### Finding the pressure that gives HfSnSO2 (P4/mmm) a chosen lattice parameter a

Task: find the pressure that gives HfSnSO2 (P4/mmm) a lattice parameter a of 4.042 Å, within 0.002 Å. The answer comes from r2SCAN calculations done in GPAW. A run can be set up at 0, 2, 4 and 6 GPa, but not at any other setting.

The search starts at 4 GPa. The result is 4.056 Å. The current result is too high, and pressure usually shortens the lattice parameters. The search therefore continues with 6 GPa, which gives 4.043 Å. That lies within the tolerance around the target of 4.042 Å. The search stops here.